## Solution: picking one of the crystals of space group I4_1/amd with a set volume per atom

From 12 crystals of space group I4_1/amd, find one with a volume per atom of 15.675 Å³, to within 0.700 Å³. Candidates are calculated singly with vdW-DF-cx in SIESTA 5.4.2. For all candidates, the mean atomic mass is given below:

| candidate | mean atomic mass (u) |
|---|---|
| HfO2 | 70.2 |
| Sn | 118.7 |
| Cu2GeO4 | 37.7 |
| SiO2 | 20.0 |
| LaSi2 | 65.0 |
| ZrO2 | 41.1 |
| HfSiO4 | 45.1 |
| CaSi2 | 32.1 |
| In | 114.8 |
| SrSi2 | 47.9 |
| NaBiS2 | 74.0 |
| TiO2 | 26.6 |

To choose the next candidate, use the trend seen earlier for crystals of space group I4_1/amd: those with a higher mean atomic mass mostly have a larger volume per atom.

The first candidate is NaBiS2, with a volume per atom of 23.685 Å³. Above the target: a lower mean atomic mass is needed, and CaSi2, at 32.1 u, gives 20.479 Å³. The result lies above the target, so SiO2, whose mean atomic mass is lower at 20.0 u, is tried. It gives 8.785 Å³. Drawing a straight line through the last two results gives a mean atomic mass of about 27.1 u for the target. Next, then, is TiO2 (26.6 u), with 11.396 Å³. Result: no crystal found. From the results so far and the rule that guided the search, the wanted crystal should have a mean atomic mass between 26.6 u and 32.1 u, yet none of the untried candidates falls in that range. The closest result was that of TiO2, with 11.396 Å³.